### Thickness of a film with (11-20) faces needed for a chosen band gap in MgZnSe2 (P3m1)

At which thickness of a film with (11-20) faces does the band gap of MgZnSe2 (P3m1) reach 2.477 eV, within 0.030 eV? Calculations with PBEsol in GPAW are used to find out. Runs can be done only at 4.1, 6.1, 8.2 and 10.2 Å, and at no other settings.

First up is 4.1 Å, giving 2.912 eV. Run one used an extreme setting, and its value was too high. That leaves settings on one side only, and 8.2 Å comes next, giving 2.397 eV.

The target lies between the results at 4.1 Å and 8.2 Å, so the next run is at 6.1 Å, between the two. It gives 2.494 eV. Close enough to 2.477 eV, so no further runs are needed.